# On the choice of strain along [010] under uniaxial stress that gives In4SbAs2P (Amm2) a desired transverse strain

For In4SbAs2P (Amm2), the aim is to find the strain along [010] under uniaxial stress at which the transverse strain comes to 0.26 % within 0.05 %. Calculations with MACE-MPA-0, carried out in MACE, settle the matter. It should be kept in mind that the available settings are restricted to -1.6, -0.8, +0.8 and +1.6 %, and no calculation can be performed between or beyond them.

Starting at -1.6 %, one obtains 0.51 %.

It is known that a crystal that is stretched in one direction usually shrinks across it. With the current value too high, this fixes the side on which the search must continue, and the run with -0.8 % returned 0.26 %. This meets the target 0.26 % within the tolerance, which concludes the search after two runs.